Finding the crystal among crystals of the Cu3Au type with the wanted longitudinal speed of sound

We have 15 crystals of the Cu3Au type and want one whose longitudinal speed of sound is 3.98 km/s, give or take 0.10 km/s. The longitudinal speed of sound is calculated with PET-OMat-S in UPET 0.3.1, one candidate at a time. For each candidate, the volume per atom is known from calculations done before. The values are:

```
candidate  volume per atom (Å³)
Cd3Mo                     19.06
LaPb3                     30.92
CoCu3                     11.63
YSn3                      26.36
Co3Pt                     12.17
Pt3Sn                     16.72
Pd3Sn                     16.48
Pd3Ge                     15.18
Ni3Sn                     12.90
CaAg3                     21.38
HfIr3                     15.59
TaRu3                     14.79
Ru3W                      14.36
AuPd3                     15.92
NbZn3                     15.32
```

Previous calculations on crystals of the Cu3Au type show a pattern: where the volume per atom is larger, the longitudinal speed of sound is mostly lower. This steers our choice.

First up is CoCu3, with a longitudinal speed of sound of 4.97 km/s.

Too high. Going to a larger volume per atom, we tried Pt3Sn (16.72 Å³) and got 3.91 km/s.

With that, we have found the crystal we wanted, and no further candidates need checking.